Our question concerns CdTe (zinc blende): which biaxial strain in the (001) plane yields a mean nearest-neighbour distance of 2.8274 Å within 0.0005 Å? We proceed by running SCAN calculations in GPAW. Since calculations could be done at 0, +0.5, +1 and +1.5 % only, the question must be answered among these values.

The first run, at 0 %, gives 2.8183 Å. At present the result is too low. We know that stretching a crystal usually moves its atoms apart, and this points towards +1 %. That setting gives 2.8243 Å. A straight line through the last two runs reaches the target at about +1.52 %. The nearest available setting is +1.5 %, which gives 2.8274 Å. That is close enough to 2.8274 Å, and the search stops after three runs.